We searched for the biaxial strain in the (110) plane that gave Si (diamond) a strain normal to the plane of −0.581 %, within 0.070 %. The calculations used PBE in VASP 6.6.1. We could run the calculations at -1.6, -0.8, +0.8 and +1.6 % and at no other settings.

A first run at −1.6 % came out at 0.844 %. The current value was too high. The next step followed from the fact that a crystal that is stretched in a plane usually gets thinner across it. We chose +0.8 %. It gave −0.371 %. The result improved but did not reach the target. At +1.6 %, further along, we got −0.710 %. We stopped here. The neighbours +0.8 % and +1.6 % gave results on either side of the target of −0.581 %, but both fell outside the tolerance. The closer was +1.6 %, at −0.710 %. Interpolating linearly between them gave roughly +1.30 %.